## Finding the biaxial strain in the (110) plane that gives PbO (P4/nmm) a chosen band gap

The question here is at which biaxial strain in the (110) plane the band gap of PbO (P4/nmm) reaches 2.931 eV, within 0.030 eV. I answered it with GLLB-SC calculations in GPAW. The atomic positions and cells were relaxed with r2SCAN+rVV10 beforehand. The set of possible settings is -1.5, 0, +1.5 and +3 %, and no others can be run.

At 0 %, the first run gives 2.533 eV. This is too low. One result is not enough to tell which way to change the setting. I therefore tried +1.5 %, which gives 2.732 eV. The last two runs define a straight line. This line reaches the target at roughly +3.0 %. The run at the nearest setting, +3 %, gives 2.931 eV. This is within the tolerance. The search is complete.